This entry seeks the pressure at which W3MoTe8 (Pm) has a mean nearest-neighbour distance of 2.738 Å. A deviation of 0.003 Å is accepted. The runs use PBE+D3(BJ) in VASP 6.6.1. Each run must use one of the settings 0, 2, 4 and 8 GPa.

Run one is at 0 GPa. It gives 2.743 Å.

The result up to now is too high. The relevant fact is that pressure usually brings the atoms closer together. This points toward 2 GPa. At 2 GPa the value is 2.730 Å.

Between 0 GPa and 2 GPa there is no further setting. Their results enclose the target of 2.738 Å. Each misses the tolerance. The best available result is 2.743 Å, from 0 GPa. Interpolating linearly gives about 0.8 GPa for the target.